For Si3Ge3N8 (C2), the share of Si replaced by Sn is sought at which the Young's modulus equals 300 GPa, with a tolerance of 7 GPa. The values are obtained from calculations with MACE-MPA-0 in MACE 0.3.16. Calculations can be performed only at the following settings: 0, 33.3, 66.7 and 100 %.

The first run, at 66.7 %, gives 189 GPa. The result lies below the target. Since one run alone does not show which way to go, a further calculation follows at 33.3 %. It yields 229 GPa.

The last step went in the right direction but not far enough. The next run is therefore made at 0 %, further along, and gives 296 GPa. This value lies within the tolerance, and the search concludes.